Adjustment of biaxial strain in the (100) plane to obtain a prescribed minimum direct gap for Cd4TeSeS2 (Amm2)

It is to be determined at which biaxial strain in the (100) plane the minimum direct gap of Cd4TeSeS2 (Amm2) reaches 0.197 eV, within 0.010 eV. This is answered by calculations with PBEsol in GPAW. Runs are restricted to the settings -1.6, -0.8, 0 and +0.8 %.

The search is started at 0 %, where 0.283 eV is found. As the value exceeds the target and the direction of change is not yet known, a further run at −0.8 % is carried out. It yields 0.360 eV.

A straight line through the last two runs reaches the target at about +0.89 %. The nearest available setting, +0.8 %, is used next and gives 0.202 eV. The search therefore ends, the target of 0.197 eV having been reached within the tolerance after three runs.